At which biaxial strain in the (001) plane does the density of Al5Ni2Ru3 (P2/m) reach 7.226 g/cm³, within 0.010 g/cm³? This is answered with PBEsol calculations in Quantum ESPRESSO 7.5. The calculations are limited to -0.75, 0, +0.75 and +1.5 %, and no other settings are possible.

At +1.5 % the result is 7.163 g/cm³. So far the result is too low. From physics we know that stretching a crystal usually lowers its density. Following that, the next run is at +0.75 %, which gives 7.229 g/cm³. This is within the tolerance, so the search stops here. Between the runs, an interpolation puts the exact value of 7.226 g/cm³ at about +0.784 %.